Tuning the mean nearest-neighbour distance of Nb3Pt (Pm-3n) by share of Nb replaced by V

The task is to locate the share of Nb replaced by V for which the mean nearest-neighbour distance of Nb3Pt (Pm-3n) equals 2.636 Å, with a tolerance of 0.010 Å. All runs use PBEsol in Quantum ESPRESSO 7.5. Calculations are available only at 0, 16.7, 66.7, 83.3 and 100 %, so the question can be answered only for these settings.

A first calculation is made at 83.3 % and gives 2.465 Å. Too low a value after one run leaves the direction open, so 66.7 % is tried next and gives 2.497 Å. The direction of the last step was correct, but the target was not reached. Continuing to 0 % gives 2.638 Å. In total three runs were needed, as this result falls within the tolerance. By interpolation between the runs, the value of exactly 2.636 Å corresponds to about 0.9 %.